### Choice of biaxial strain in the (0001) plane for a set minimum direct gap of SrCeO3 (P3m1)

The question is at which biaxial strain in the (0001) plane the minimum direct gap of SrCeO3 (P3m1) reaches 1.770 eV, within 0.006 eV. Calculations with PBE in ABINIT answer it. Only the settings 0, +0.8, +1.6 and +2.4 % are available for runs.

Starting at 0 % gives a value of 1.849 eV. The opening run used the extreme setting at one end. Its value lay above the target. The remaining candidates all lie on one side of it. Of these, +0.8 % comes next. It yields 1.812 eV. A straight line through the last two runs reaches the target at about +1.71 %. The nearest available setting is +1.6 %. It gives 1.773 eV. The tolerance is met. The search is complete after three runs.